The target was a lattice parameter a of 3.1772 Å for BP (wurtzite), with a tolerance of 0.0020 Å, and the setting to find was the pressure. All runs used vdW-DF-cx in SIESTA 5.4.2. The calculations could only be run at 0, 1.5, 3 and 6 GPa.

At 0 GPa, the first result was 3.2142 Å. The result so far was too high, and pressure usually shortens the lattice parameters. That pointed to 1.5 GPa as the next setting, which gave 3.2045 Å.

From a linear estimate based on the last two runs, the target lay at about 5.7 GPa. I used 6 GPa, the nearest setting available, and got 3.1765 Å. With that run inside the tolerance, the search was complete after three runs.

All runs mentioned so far are collected below in the order they were carried out.

```
pressure (GPa)   a (Å)
0               3.2142
1.5             3.2045
6               3.1765
```